The question is at which pressure the minimum direct gap of HfSnO3 (cubic perovskite) reaches 3.311 eV, within 0.004 eV. Calculations with PBE0@PBE in GPAW are used to answer it. The structures used here are those obtained from a relaxation with PBEsol. Only the settings 0, 3, 6 and 12 GPa were available for the calculations.

A first calculation was made at 3 GPa. It gave 3.370 eV. As the value is too high and the direction is not yet known, a second point was calculated at 0 GPa. The result was 3.394 eV. A linear estimate from the last two results places the target near 10.4 GPa. The run at 12 GPa, the closest setting available, gave 3.312 eV. The target is thus met within the tolerance, and the search concludes.